We're looking through 16 crystals that contain aluminium for an effective hole mass of 1.098 mₑ, with a tolerance of 0.040 mₑ. The effective hole mass of each candidate is calculated with PBEsol in FLEUR MaX-R8.1 as we go. One thing to keep in mind is that the structures were relaxed beforehand with a different method, r2SCAN. Here is the band gap for every candidate, taken from earlier calculations:

| candidate | structure | band gap (eV) |
|---|---|---|
| Al3AsP2 | P3m1 | 1.25 |
| Al3GaSbAs3 | R3m | 0.53 |
| LaScAl2O6 | P4/mmm | 1.99 |
| AlInAsP | P3m1 | 0.75 |
| ScAlO3 | R3c | 4.69 |
| ScAlO3 | C2/c | 4.00 |
| LiHfAlPd | F-43m | 0.80 |
| ZrAlAu | half-Heusler | 0.46 |
| AlGaTe5 | I-4 | 1.27 |
| InAlSb2 | P3m1 | 0.30 |
| Al3GaOs2 | C2 | 0.44 |
| LiTiAlPd | F-43m | 0.83 |
| Al2InAsP2 | P3m1 | 1.28 |
| Al2Ga2SbAs3 | Cmm2 | 0.38 |
| AlCdNO | Pmc2_1 | 0.72 |
| ScAlO3 | cubic perovskite | 1.45 |

Going by earlier results for crystals that contain aluminium, those whose band gap is larger mostly have an effective hole mass that is larger. That steers the next pick. The first candidate is LiHfAlPd, and it gives 0.670 mₑ. Below the target. Next is LaScAl2O6, whose band gap is larger at 1.99 eV, giving 0.779 mₑ. The result lies below the target. The next candidate therefore has a larger band gap, namely ScAlO3 (C2/c) at 4.00 eV, and gives 0.916 mₑ. This undershoots. The search turns to ScAlO3 (R3c), whose band gap is larger at 4.69 eV. The result is 1.109 mₑ. So the search is over, since this crystal is the one being looked for.